Sifting through crystals that contain gallium for a given effective hole mass

Calculations with PBEsol in GPAW are made one candidate at a time, to find which of 13 crystals that contain gallium has an effective hole mass of 0.17 mₑ, within 0.01 mₑ. These values rest on structures that had already been relaxed with a different method, r2SCAN.

For every candidate, the band gap is known from previous calculations:

\begin{tabular}{lr}
\hline
candidate & band gap (eV) \\
\hline
Al2Ga4AsP5 (P1) & 1.5 \\
AlGa2In2P5 (C2) & 1.3 \\
Al2Ga2SbAs2P (Ama2) & 0.7 \\
GaBSbAs (R3m) & 0.7 \\
Al4GaInAs2P4 (C2) & 1.4 \\
LiGaTe2 (I-42d) & 1.7 \\
Al5GaAs5P (Cm) & 1.3 \\
Al2GaAsP2 (Imm2) & 1.4 \\
GaInP2 (Pmn2\_1) & 0.9 \\
YGa2InN4 (I-4) & 1.3 \\
AlGaIn6Se8 (Amm2) & 0.3 \\
Al2GaSb2As (Imm2) & 0.5 \\
GaInN2 (P3m1) & 0.3 \\
\hline
\end{tabular}

Guided by earlier results for crystals that contain gallium, the search relies on the finding that those with a larger band gap mostly show a larger effective hole mass.

The search starts with LiGaTe2, which gives 0.33 mₑ. Too high, then. Next is Al4GaInAs2P4, whose band gap of 1.4 eV is smaller, and it yields 0.26 mₑ. The last two points suggest, along a straight line, a band gap near 1.0 eV. Among those left, GaInP2 is closest at 0.9 eV, and its result is 0.17 mₑ. That matches the target of 0.17 mₑ, so this crystal is the one sought.